# Search over pressure for a chosen minimum direct gap of AlAs (zinc blende)

For AlAs (zinc blende), the pressure is varied until the minimum direct gap reaches 2.599 eV within 0.030 eV. All runs use PBE+D4 in CP2K. The workflow accepts 0, 2, 4 and 6 GPa as settings and no others.

A first calculation at 0 GPa gives 2.015 eV.

With the first run at an end of the range and its value too low, only one direction is left to explore. The workflow continues with 4 GPa: 2.412 eV.

A straight line through the last two runs reaches the target at about 5.9 GPa. The nearest available setting is 6 GPa, which gives 2.588 eV.

With this result inside the tolerance, the workflow finishes after three runs.

For reference, the runs described above appear below in the order of execution.

```
pressure (GPa)	minimum direct gap (eV)
0	2.015
4	2.412
6	2.588
```